Which of 13 crystals of space group P-6m2 has an elastic constant C12 of 146.6 GPa, within 4.0 GPa? We calculate the elastic constant C12 one candidate at a time with SevenNet-0+D3(BJ) in SevenNet 0.13.0. From earlier calculations, the candidates have the following volumes per atom:

```
candidate,volume per atom (Å³)
Lu4P2O3,16.75
GaInTe2,32.44
CrMoS4,16.32
Ga2SeS,22.88
AlGaIn2Se6,24.47
Ga2TeSe,27.14
GaInSe2,27.31
WMoSe2S2,18.62
Y2GaInO6,13.52
AlGaIn2S6,20.85
MoTeSe,22.16
Y4P2O3,18.46
AlGaIn2O6,11.42
```

Among crystals of space group P-6m2, a larger volume per atom has mostly gone with a lower elastic constant C12 in earlier results, and this guides the search. For GaInTe2, the first candidate, the elastic constant C12 is 22.8 GPa. This is too low, so a crystal with a smaller volume per atom follows: Y2GaInO6 (13.52 Å³), giving 127.5 GPa. Too low. A smaller volume per atom is needed, so AlGaIn2O6 (volume per atom 11.42 Å³) is calculated, giving 149.1 GPa. This is the crystal sought, found after three runs.